We search for the biaxial strain in the (001) plane that brings the mean nearest-neighbour distance of ZrPbS (P4/nmm) to 2.664 Å ± 0.001 Å, using PET-OMAD-S in UPET. The accessible settings are limited to -4.5, -3, -1.5 and 0 %.

The search begins at 0 %, with a result of 2.669 Å.
Because stretching a crystal usually moves its atoms apart, a value that is too high points to −3 % as the next setting. That run gives 2.659 Å.
A straight line through the last two results puts the target near −1.5 %. We run the nearest available setting, −1.5 %, and get 2.664 Å.
That matches the target of 2.664 Å within the tolerance, and the search stops here.